My question here is which of 10 crystals that contain zinc reaches a formation energy of -1.334 eV/atom, with a tolerance of 0.070 eV/atom. I answered it by calculating candidates one after another with PBEsol in GPAW 26.7.0.

I list here the mean atomic mass of the candidates, a quantity already available for all of them.

| candidate | mean atomic mass (u) |
|---|---|
| MgZnCd4O6 (C2) | 52.94 |
| ZnAlGa (R-3m) | 54.03 |
| ZnCoTe2 (R3m) | 94.88 |
| MnZn3Te3Se (Amm2) | 89.11 |
| ZnSnO3 (R3m) | 46.42 |
| Zn3Pt3Ge2 (R3m) | 115.83 |
| Lu2ZnS4 (spinel) | 77.65 |
| MgZnSeS (P3m1) | 50.18 |
| MgZnTe2 (Pmn2_1) | 86.22 |
| La2TiZnO6 (Fm-3m) | 48.71 |

In earlier results for crystals that contain zinc, the mean atomic mass and the formation energy have mostly risen together, a higher mean atomic mass going with a higher formation energy. I follow this trend in picking the next candidate. A first calculation, for ZnAlGa, gives 0.039 eV/atom. Since the value exceeds the target, the next candidate should have a lower mean atomic mass. I chose La2TiZnO6 (48.71 u) and obtained -2.949 eV/atom. A straight line through the last two results puts the target at a mean atomic mass of about 51.59 u. Of the remaining candidates, MgZnCd4O6 comes nearest, at 52.94 u, and it gives -1.339 eV/atom. The calculation for MgZnCd4O6 gives -1.339 eV/atom, which satisfies the target. I needed three runs in all.